The biaxial strain in the (100) plane at which the density of ZrNb2MoN4 (Cm) reaches 7.95 g/cm³, within 0.02 g/cm³, was determined by calculations with PBE in VASP 6.6.1. The settings at which runs are possible are limited to 0, +1, +2 and +3 %.

The search was started at 0 %, where 8.05 g/cm³ was obtained. So far the value is too high. The next setting, +2 %, was picked on the side indicated by the fact that stretching a crystal usually lowers its density, and it gave 7.83 g/cm³. A straight line through the last two results gives about +0.9 % for the target. The nearest available setting is +1 %, which gave 7.94 g/cm³. The tolerance is met by this value, so the search was concluded.